We searched 10 point defects in crystals that contain sulfur for a change in volume per atom of 2.0 % within 0.1 %, running PET-OMat-S+D3(BJ) in UPET 0.3.1 on one candidate at a time.

Each candidate's distance to the site's neighbours, taken from earlier calculations, is given in the table.

```
candidate   crystal structure                      defect  mean distance to neighbours (Å)
W3MoS8                   Pmm2   N-doped, cell of 24 atoms                             2.02
W2SeS3                   Pmm2  Bi-doped, cell of 24 atoms                             2.85
WMo3Se4S4                P3m1  Ta-doped, cell of 36 atoms                             2.55
MoS2                      R3m                    3.12% As                             2.56
Ga2SeS                   P3m1  Ge-doped, cell of 32 atoms                             2.40
Ga3InSeS3                P3m1  Bi-doped, cell of 32 atoms                             2.71
ZnIn2S4                   I-4                      10% Sn                             2.44
HfSnSe2S2                P3m1  Zr-doped, cell of 24 atoms                             2.64
ZrHf2Se4S2                 Cm  Br-doped, cell of 27 atoms                             2.80
Cu2ZnSnS4               I-42m  Bi-doped, cell of 32 atoms                             2.64
```

Among point defects in crystals that contain sulfur, earlier results had shown that the change in volume per atom was mostly larger where the distance to the site's neighbours was larger. We used this to pick candidates.

The first candidate was Zr-doped HfSnSe2S2, with a change in volume per atom of -0.2 %. The value fell short of the target, so we moved to a larger distance to the site's neighbours and took Bi-doped W2SeS3 (2.85 Å), which gave 2.3 %. The linear estimate pointed to a distance to the site's neighbours of about 2.82 Å. Among the remaining candidates, Br-doped ZrHf2Se4S2 was nearest with 2.80 Å, and it gave 0.7 %. The search closed after three runs without a result. Judged by the values obtained and the rule guiding the search, the distance to the site's neighbours sought lay between 2.80 Å and 2.85 Å. None of the candidates not yet computed fell within those limits. The closest value was 2.3 %, for Bi-doped W2SeS3.